The aim of this numerical experiment is to find, among 12 crystals that contain aluminium, one whose shear modulus is 38 GPa within 3 GPa. The shear modulus is calculated with PET-MAD-S 1.6 in UPET 0.3.1, one candidate at a time. The table below gives, for each candidate, the mean nearest-neighbour distance obtained in earlier calculations.

```
candidate,structure,mean nearest-neighbour distance (Å)
Al2GaAsN2,Cm,2.007
Mg10Al3In,Cm,2.875
AlGa3Sb2P2,P3m1,2.462
Al3GaPN3,P1,1.962
Al2Ga3Sb3N2,Imm2,2.164
TiAl,P4/mmm,2.805
AlIn2SbP2,P-3m1,2.709
YAl4GaN6,Cm,1.914
Al2GaInSbAs3,P2_1,2.510
Al2GaIn5Sb8,Imm2,2.725
Al3In2Sb5,Imm2,2.696
Al2CS,R-3m,2.200
```

Earlier results for crystals that contain aluminium show that those with a larger mean nearest-neighbour distance mostly have a lower shear modulus, and this guides the choice of the next candidate.

The first candidate is Al2GaIn5Sb8, for which the shear modulus comes out as 22 GPa. Because the last result is too low, we move to Al2GaInSbAs3, whose mean nearest-neighbour distance of 2.510 Å is smaller. The calculation yields 33 GPa. By a straight line through the last two results, the target lies near a mean nearest-neighbour distance of 2.412 Å. AlGa3Sb2P2 comes closest among the rest (2.462 Å) and gives 37 GPa. With this value inside the tolerance, the crystal sought has been found, and the search ends after three runs.